## Finding a crystal with a target ionisation energy among films with (110) faces that contain sulfur

Using the unnamed code at the PBE level, I search 9 films with (110) faces that contain sulfur for an ionisation energy of 5.274 eV, with a tolerance of 0.040 eV, calculating one candidate at a time.

The mean nearest-neighbour distance of each candidate is known from earlier calculations and is listed in the table below.

| candidate | crystal structure | film | mean nearest-neighbour distance (Å) |
|---|---|---|---|
| Pb6Te2SeS3(110) | P2/m | 7.6 Å | 2.8030 |
| Li2S(110) | antifluorite | 8.1 Å | 2.4035 |
| Ga2Ag2S3O(110) | – | 8 Å, O at the surface | 2.1675 |
| SnS2(110) | I-42d | 13.0 Å | 2.3850 |
| ReMoTe2S2(110) | Imm2 | 10.2 Å | 2.4743 |
| NaLuSeS(110) | I4_1md | 11.9 Å | 2.6709 |
| Ga2Ag2SeS3(110) | – | 8 Å, Se at the surface | 2.3699 |
| SnSeS(110) | Imma | 10.8 Å | 2.5958 |
| AgGaS2(110) | I-42d | 6.1 Å | 2.3059 |

Among films with (110) faces that contain sulfur, a larger mean nearest-neighbour distance has mostly gone with a lower ionisation energy in earlier results, and I rely on this to choose among the candidates.

I start with SnS2(110), whose ionisation energy comes out as 6.574 eV. The result exceeds the target. I therefore choose Pb6Te2SeS3(110), whose mean nearest-neighbour distance is larger at 2.8030 Å, and obtain 4.890 eV. Following a straight line through the last two results, the target should lie near a mean nearest-neighbour distance of 2.7077 Å. The closest remaining candidate, NaLuSeS(110) at 2.6709 Å, gives 4.967 eV. Too low. A crystal with a smaller mean nearest-neighbour distance comes next, namely SnSeS(110) at 2.5958 Å, which gives 5.837 eV. I conclude the search after four runs without finding the wanted crystal. The search rule, together with the computed values, places the required mean nearest-neighbour distance between 2.5958 Å and 2.6709 Å, and none of the candidates not yet tried lies there. Of all results, the value for NaLuSeS(110), 4.967 eV, came closest.